## Finding the biaxial strain in the (0001) plane that gives PtSe2 (CdI2 type) a chosen volume per atom

At what biaxial strain in the (0001) plane does the volume per atom of PtSe2 (CdI2 type) reach 19.436 Å³, within 0.020 Å³? Calculations with PBE+D3(BJ) in VASP answer this. For this search, the available settings are -4.5, -3, -1.5 and 0 %. Values in between cannot be calculated.

We start at 0 %. The result is 19.783 Å³.

We know that stretching a crystal usually gives it more volume. The current value is too high. This points to -1.5 % as the next setting. The result is 19.613 Å³.

Next comes a linear estimate. The last two runs point to about -3.1 %. At -3 %, the closest setting, the result is 19.486 Å³.

Closer, but not there. A run further on, at -4.5 %, gives 19.430 Å³.

Close enough. The target of 19.436 Å³ is reached, and the search ends after four runs.

Interpolating between the runs, the value would be exactly 19.436 Å³ near -4.34 %.

The table below lists every run described above, in the order in which it was made.

| strain (%) | volume per atom (Å³) |
|---|---|
| 0 | 19.783 |
| -1.5 | 19.613 |
| -3 | 19.486 |
| -4.5 | 19.430 |